## Search over biaxial strain in the (010) plane for a prescribed mean nearest-neighbour distance of HfPtSi2 (Pmc2_1)

We sought the biaxial strain in the (010) plane at which the mean nearest-neighbour distance of HfPtSi2 (Pmc2_1) reaches 2.5290 Å, within 0.0010 Å, using r2SCAN calculations in VASP 6.6.1. Runs are available at -3.6, -2.4, -1.2 and 0 % and at no other settings.

The initial setting of 0 % results in 2.5451 Å.

The value obtained so far is too high. Since stretching a crystal usually moves its atoms apart, the next run was made at -2.4 %, which gives 2.5288 Å.

As this falls within the tolerance, the search stops, having taken two runs in total.

Interpolation between the calculated points suggests that exactly 2.5290 Å corresponds to approximately -2.37 %.